On the biaxial strain in the (110) plane at which Na2Se (antifluorite) attains a set minimum direct gap

For Na2Se (antifluorite), the biaxial strain in the (110) plane is varied until the minimum direct gap equals 1.940 eV within 0.008 eV. All runs use PBEsol in Quantum ESPRESSO. No settings other than -1, 0, +1 and +2 % are available for runs.

First, 0 % is tried, giving 2.008 eV. The result exceeds the target. To learn the direction, a second run is made at -1 %. It gives 2.023 eV. The last step went the wrong way. On the other side, +2 % gives 1.873 eV. A straight line through the two latest results meets the target at about +0.7 %. The setting +1 % is taken as nearest and gives 1.942 eV. This is close enough to the target. The search was completed in four runs.